## Which pressure brings the volume per atom of NaLiNb2O6 (R3) to a set value

For NaLiNb2O6 (R3), the volume per atom is to be brought to 11.32 Å³, within 0.04 Å³, by choosing the pressure. Calculations with vdW-DF-C09 in SIESTA at different settings settle the question. Here the available settings are 0, 2, 4 and 8 GPa, and results exist for no others.

Starting at 0 GPa, the result is 11.39 Å³.

The result up to now is too high. It is known that pressure lowers the volume per atom, so the setting should be changed in that sense, and we therefore try 2 GPa, obtaining 11.20 Å³.

No available setting meets the tolerance. The settings 0 GPa and 2 GPa are neighbours and their results bracket 11.32 Å³, but both miss it by too much. The best we can offer is 0 GPa, which gives 11.39 Å³, while linear interpolation between the two places the target at roughly 0.7 GPa.